# Which biaxial strain in the (010) plane brings the mean nearest-neighbour distance of Y2Sc3Al3N8 (Cm) to a set value?

For Y2Sc3Al3N8 (Cm), find the biaxial strain in the (010) plane that gives a mean nearest-neighbour distance of 2.061 Å, to within 0.002 Å. You compute each setting with PET-OMat-S+D3(BJ) in UPET 0.3.1. Only the settings -2.4, -1.6, -0.8 and 0 % are available for runs.

At 0 %, the first calculation yields 2.072 Å. The current value is too high. From physics we know that stretching a crystal usually moves its atoms apart, so −1.6 % is the sensible next choice. It yields 2.048 Å. From a linear estimate, the target lies at about −0.73 %. You run the nearest setting, −0.8 %, which gives 2.062 Å. The value is within the tolerance, and the search ends after three runs.